At which biaxial strain in the (100) plane does the volume per atom of Ge9Sn (Imm2) reach 23.827 Å³, within 0.040 Å³? MACE-MPA-0 calculations in MACE 0.3.16 answer this. Calculations are available only at -3, -2, -1 and 0 %.

At 0 %, the starting point, the result is 24.416 Å³. The current result is too high, and stretching a crystal usually gives it more volume. The search therefore moves to -2 %. This gives 23.813 Å³.

This value is close enough to 23.827 Å³, so no further runs are needed. Total: two runs. By interpolation between runs, 23.827 Å³ corresponds to roughly -1.95 %.